# Selecting one of the crystals that contain boron by its mean nearest-neighbour distance

Which of 12 crystals that contain boron reaches a mean nearest-neighbour distance of 2.40 Å, within 0.03 Å? To answer this, I computed the mean nearest-neighbour distance of one candidate at a time with PET-OMat-S+D3(BJ) in UPET.

The mean atomic mass of each candidate is already known and is listed in the table below.

\begin{tabular}{lr}
\hline
candidate & mean atomic mass (u) \\
\hline
AlBAsN (P-6m2) & 31.7 \\
AlB3N4 (Imm2) & 14.4 \\
In4BSb2P3 (Cm) & 80.7 \\
B3Sb2P (Cmc2\_1) & 51.2 \\
AlB5N6 (P-6m2) & 13.8 \\
GaB3P2N2 (Imm2) & 24.0 \\
AlB5P3N3 (C2) & 18.0 \\
BSb (zinc blende) & 66.3 \\
B5SbN6 (Amm2) & 21.7 \\
Al2B3PN4 (Imm2) & 17.3 \\
NaBH4O4 (P2\_1/c) & 10.2 \\
Al3B3P2N4 (Amm2) & 19.3 \\
\hline
\end{tabular}

The choice of candidates was guided by earlier results for crystals that contain boron, in which a higher mean atomic mass was mostly accompanied by a larger mean nearest-neighbour distance. My first calculation was for B3Sb2P, giving 2.05 Å. The value falls short of the target. I therefore chose a candidate with a higher mean atomic mass, namely In4BSb2P3 (80.7 u), and obtained 2.39 Å. With this result inside the tolerance, I identified this crystal as the one sought.